Screening crystals that contain rubidium by volume per atom

Among 11 crystals that contain rubidium, we seek one with a volume per atom of 44.4 Å³, allowing a deviation of 0.9 Å³. Each candidate is calculated separately with PET-OMat-S, using UPET.

The table below gives the mean atomic mass of each candidate, which was already known before the search began.

<table>
<tr><th>candidate</th><th>mean atomic mass (u)</th></tr>
<tr><td>Rb2MgZnH6 (Fm-3m)</td><td>26.7</td></tr>
<tr><td>RbKLu2S4 (C2/m)</td><td>75.3</td></tr>
<tr><td>RbLaCl4 (R-3m)</td><td>61.0</td></tr>
<tr><td>RbKSr6 (P-6m2)</td><td>81.3</td></tr>
<tr><td>Rb2KBiF6 (Fm-3m)</td><td>53.3</td></tr>
<tr><td>Rb2WCl6 (Fm-3m)</td><td>63.1</td></tr>
<tr><td>Rb2Se (antifluorite)</td><td>83.3</td></tr>
<tr><td>RbGa3 (I-4m2)</td><td>73.7</td></tr>
<tr><td>RbSr3AsSe2 (P4/mmm)</td><td>83.0</td></tr>
<tr><td>RbTiPBr2 (P-6m2)</td><td>64.8</td></tr>
<tr><td>Rb2Na2PCl (R-3m)</td><td>47.2</td></tr>
</table>

The choice of candidates followed a trend seen in earlier results for crystals that contain rubidium, where a higher mean atomic mass mostly comes with a larger volume per atom.

Calculating Rb2Na2PCl first yields a volume per atom of 39.6 Å³.

The value falls short, so RbLaCl4 is calculated next, as its mean atomic mass of 61.0 u is higher. This gives 32.6 Å³.

The result for RbLaCl4 moved away from the target, against the rule of thumb, which shows that the mean atomic mass is not all that matters. The search continues from here. To bring the value up, the search turns to RbKLu2S4, which has a higher mean atomic mass of 75.3 u. Its result is 25.8 Å³.

Contrary to the rule of thumb, RbKLu2S4 took the value further from the target. The mean atomic mass evidently does not decide the outcome by itself, and the search goes on. Being below the target, this calls for a higher mean atomic mass. The next candidate is therefore Rb2Se, whose mean atomic mass of 83.3 u leads to 44.7 Å³.

This crystal is the one that was looked for, and the search stopped here.